### Searching point defects in crystals that contain oxygen for a wanted defect formation energy

Question: which of 11 point defects in crystals that contain oxygen reaches a defect formation energy of -2.776 eV, to within 0.600 eV? Candidates are run one after another with PET-OMat-S in UPET 0.3.1.

The table below lists the outward shift of the neighbours of each candidate, as found in earlier calculations.

| candidate | crystal structure | defect | mean outward shift of neighbours (Å) |
|---|---|---|---|
| MgCdSn2O6 | R3 | Mg vacancy, cell of 39 atoms | 0.132 |
| Sr2ZrHfO6 | P4/mbm | Hf vacancy, cell of 39 atoms | 0.064 |
| Li6BrClO2 | P4/mmm | Br vacancy, cell of 39 atoms | 0.033 |
| MgZn2O3 | P-3m1 | Mg-on-Zn antisite, +3% biaxial strain in the (0001) plane, cell of 24 atoms | -0.022 |
| LiNbO3 | R-3 | Nb-on-Li antisite, cell of 40 atoms | -0.083 |
| LiAlSn2O6 | R3 | Li-on-Sn antisite (site 1 of 2), cell of 40 atoms | 0.096 |
| GeO2 | I-42d | O vacancy, cell of 23 atoms | -0.265 |
| Li16Nb2N8O | R-3 | N vacancy (site 1 of 2), cell of 26 atoms | 0.085 |
| BaLi2Ta2O7 | I4/mmm | Ta vacancy, cell of 23 atoms | 0.148 |
| Al2O3 | C2/m | Al vacancy (6-fold site), cell of 29 atoms | 0.213 |
| HfTiO4 | P-42_1m | Hf vacancy, cell of 23 atoms | 0.195 |

Among point defects in crystals that contain oxygen, a larger outward shift of the neighbours has mostly gone with a higher defect formation energy in earlier results, and the search uses that as a guide.

First up is the Al vacancy in Al2O3. Its defect formation energy comes out at 12.269 eV. Since that is too high, we pick the Mg-on-Zn antisite in MgZn2O3, whose outward shift of the neighbours is smaller at -0.022 Å. Its result is -2.824 eV. This is the crystal the search was after, found after two runs.